Worked example: which pressure yields the wanted minimum optical phonon frequency for HfS2 (CdI2 type)

We want the pressure at which HfS2 (CdI2 type) has a minimum optical phonon frequency of 161.00 cm⁻¹. A deviation of up to 1.00 cm⁻¹ is acceptable. The calculations use rVV10 in the unnamed code. Runs are possible only at the settings 0, 2, 4 and 8 GPa.

The first run is at 0 GPa. It gives 136.45 cm⁻¹. A first result below the target at the outermost setting leaves only one direction open. The search therefore turns to 2 GPa and finds 144.02 cm⁻¹.

We draw a straight line through the last two results. It meets the target near 6.5 GPa. We run at 8 GPa, the closest setting, and get 161.24 cm⁻¹. The result agrees with the target 161.00 cm⁻¹ within the tolerance. We stop after three runs.

The table that follows repeats each run described above. The runs are given in the order in which they were made.

| pressure (GPa) | min. optical phonon at Γ (cm⁻¹) |
|---|---|
| 0 | 136.45 |
| 2 | 144.02 |
| 8 | 161.24 |